**Finding the share of Ga replaced by In for a target density in Ga5As3P2 (Imm2)**

The question is at which share of Ga replaced by In the density of Ga5As3P2 (Imm2) reaches 4.858 g/cm³, within 0.020 g/cm³. Calculations with PET-OMat-S in UPET 0.3.1 answer it. Runs can be carried out at 0, 40, 60, 80 and 100 % and at no other settings.

The search starts at 100 %. The result is 5.046 g/cm³. With the starting setting at the edge of what is available and its result above the target, the search can only proceed in one direction. It moves to 60 %, where the calculation returns 4.938 g/cm³. Drawing a straight line through the last two results gives about 30 % for the target. The nearest setting available is 40 %. It yields 4.870 g/cm³. With 4.870 g/cm³ at 40 %, the target is met. The search took three runs.